Crystals of space group P-6m2: screening for a target minimum direct gap

Among 13 crystals of space group P-6m2, we look for a minimum direct gap of 1.7 eV within 0.1 eV, running HSE06 calculations in VASP for one candidate at a time. All structures have already been relaxed with r2SCAN, and we use them as they are.

We already know the mean atomic mass of all candidates, as the following table shows.

```
candidate  mean atomic mass (u)
YSc2AlO6                  30.18
Sc2AlInO6                 32.77
SiGeO4                    27.45
Y2ScAlO6                  34.57
Ca3Te2Se                  75.73
ScGaIn2O6                 44.03
Y5GaN6                    49.86
LuSc2AlO6                 38.79
Sc2BeP2S                  32.16
Ca2Cu2AsP                 52.19
Pb4Se3S                  137.22
BaSrO2                    64.24
SrHf2PbO6                 74.78
```

The search relies on earlier results for crystals of space group P-6m2, in which a higher mean atomic mass mostly comes with a smaller minimum direct gap.

Our first calculation, for SiGeO4, yields a minimum direct gap of 6.2 eV.

To bring the value down, we take Pb4Se3S, a crystal with a higher mean atomic mass of 137.22 u. The result is 1.7 eV.

This crystal is the one the search looks for, so it ends here.